The task here is to find the biaxial strain in the (001) plane at which the minimum direct gap of BaSrZr2O6 (P4/mmm) comes to 3.248 eV, within 0.020 eV. We answer it by calculation with PBEsol in VASP. For this question the available settings are 0, +1.2, +2.4 and +3.6 %, and the answer must be drawn from among them.

A first calculation at 0 % yields 3.460 eV. The first run used a setting at one end of the available range, and its value came out too high. Only the settings on one side of it therefore remain, and the next is +1.2 %, which gives 3.370 eV. A straight line through the last two points meets the target at about +2.8 %. The nearest available setting, +2.4 %, yields 3.282 eV. The step was in the right direction but too short. A run further on, at +3.6 %, gives 3.200 eV. The search ends without a setting that meets the tolerance. The neighbouring settings +2.4 % and +3.6 % give results on either side of 3.248 eV, and of these +2.4 % comes closest, with 3.282 eV. Interpolating linearly between them places the target at about +2.9 %.